# A target minimum direct gap among crystals that contain aluminium

The goal is to find, among 10 crystals that contain aluminium, a crystal with a minimum direct gap of 0.982 eV. A deviation of 0.080 eV is accepted. The minimum direct gap of each candidate is computed separately with r2SCAN in VASP 6.6.1. For each candidate, the mean nearest-neighbour distance is already available from earlier calculations. These values are collected in the following table.

| candidate | structure | mean nearest-neighbour distance (Å) |
|---|---|---|
| La2LuAlO6 | R3 | 2.064 |
| BaTa2Al2Pb3O12 | I4mm | 2.097 |
| Al2In3As5 | Cm | 2.528 |
| AlIn4SbAs4 | Cm | 2.589 |
| AlIn2As3 | I-4m2 | 2.556 |
| AlAuS2 | R-3m | 2.325 |
| Al2BAsP2 | Imm2 | 2.137 |
| SrAlSnH | P3m1 | 2.187 |
| Sc4AlN5 | I4/m | 2.162 |
| AlInSbP | P3m1 | 2.496 |

Earlier results indicate a rule for crystals that contain aluminium. Those with a larger mean nearest-neighbour distance mostly show a smaller minimum direct gap. The search relies on this rule. The calculation for AlAuS2 comes first. It yields 2.482 eV. The target is lower than this result. A candidate with a larger mean nearest-neighbour distance is therefore chosen. AlIn2As3, at 2.556 Å, gives 0.785 eV. From a linear estimate through the last two points, the target lies at a mean nearest-neighbour distance of about 2.529 Å. Al2In3As5, at 2.528 Å, comes closest and returns 0.934 eV. This is the crystal that was looked for. No further candidates need to be checked.